Runs with PET-OMat-S in UPET 0.3.1 are used to determine the biaxial strain in the (0001) plane at which GaP (wurtzite) has a mean nearest-neighbour distance of 2.4004 Å, within 0.0008 Å. Calculations are available only at 0, +1, +2 and +3 %.

A first run at 0 % yields 2.3828 Å. At this stage the result is too low. It is known that stretching a crystal usually moves its atoms apart, so the search moved to +1 %, which gave 2.3964 Å. The last step went the right way but not far enough, so the next run is at +2 %. It gives 2.3985 Å. On a linear estimate from the two latest runs, the target lies near +2.9 %. The nearest setting is +3 %, giving 2.4004 Å. That is close enough to the target of 2.4004 Å, and the search stops after four runs.

Each calculation mentioned above appears in the following table, ordered as it was run.

```
strain (%)  mean nearest-neighbour distance (Å)
0                                        2.3828
1                                        2.3964
2                                        2.3985
3                                        2.4004
```